The question here is at which biaxial strain in the (010) plane the mean nearest-neighbour distance of GaAlAs2 (C222) reaches 2.4580 Å, within 0.0020 Å. We'll answer it with GFN1-xTB calculations in tblite. We can only run it at -1.5, 0, +1.5 and +3 %, so those are the settings to pick from.

The first run, at 0 %, gives 2.4377 Å.

The value so far is too low, and we know that stretching a crystal usually moves its atoms apart. That points us to +3 %, which gives 2.4585 Å.

That's within the tolerance of the target, so we can stop here.